Searching crystals that contain zinc for a wanted band gap

Out of 9 crystals that contain zinc, which one has a band gap of 0.56 eV (within 0.06 eV)? To find out, we calculated the band gap for the candidates one after the other, using LDA in Quantum ESPRESSO 7.5.

From earlier calculations we already know the formation energy for every candidate. These values are shown here:

```
candidate,formation energy (eV/atom)
Zn5CdSe3S3 (Cm),-0.72
ZnHg6S7 (I-4m2),-0.32
Hf4ZnPt (C2/m),-0.49
Zn2CdS3 (P3m1),-0.80
ZnCdSe2 (R3m),-0.57
Cs2Zn3SN2 (P6/mmm),-0.25
MgZn2O3 (C2/m),-2.09
ZnCd2Te2S (Imm2),-0.44
Mg4ZnCdO6 (P2/m),-2.48
```

Among crystals that contain zinc, earlier results show that a smaller band gap is mostly found where the formation energy is higher. This guided our choice.

For Zn2CdS3, our first candidate, we get a band gap of 1.37 eV. The result is too high. Cs2Zn3SN2, with a formation energy of −0.25 eV/atom, is a candidate with a higher formation energy, and it gives 0.59 eV. This matches 0.56 eV within the tolerance, so the search is over.